### A target volume per atom among crystals of two elements

This search goes through 12 crystals of two elements for a volume per atom of 16.16 Å³, within 0.70 Å³. r2SCAN calculations in the unnamed code treat one candidate at a time.

The table lists the known mean atomic mass for each candidate.

<table>
<tr><th>candidate</th><th>structure</th><th>mean atomic mass (u)</th></tr>
<tr><td>RhSb</td><td>zinc blende</td><td>112.3</td></tr>
<tr><td>ZrP3</td><td>I4/mmm</td><td>46.0</td></tr>
<tr><td>TiHg2</td><td>fluorite</td><td>149.7</td></tr>
<tr><td>TiSb</td><td>CsCl type</td><td>84.8</td></tr>
<tr><td>GaSb3</td><td>Fm-3m</td><td>108.8</td></tr>
<tr><td>AlP</td><td>zinc blende</td><td>29.0</td></tr>
<tr><td>CoSi</td><td>rock salt</td><td>43.5</td></tr>
<tr><td>MnAs</td><td>zinc blende</td><td>64.9</td></tr>
<tr><td>ZnSe2</td><td>Pa-3</td><td>74.4</td></tr>
<tr><td>SiN</td><td>NiAs type</td><td>21.0</td></tr>
<tr><td>TiC3</td><td>Cu3Au type</td><td>21.0</td></tr>
<tr><td>Ti5Si</td><td>R32</td><td>44.6</td></tr>
</table>

In earlier results for crystals of two elements, mean atomic mass and volume per atom mostly rise together. A candidate with a higher mean atomic mass is therefore expected to have a larger volume per atom. MnAs comes first. Its volume per atom is 23.40 Å³. Since the value is too high, SiN is tried next for its lower mean atomic mass of 21.0 u. It gives 8.37 Å³. A linear estimate from the last two results gives a mean atomic mass of about 43.8 u. The closest remaining candidate is CoSi, with 43.5 u. It gives 12.41 Å³. That is too low, so the next candidate has a higher mean atomic mass: ZrP3, at 46.0 u. It gives 16.29 Å³. A match. Search finished after four runs.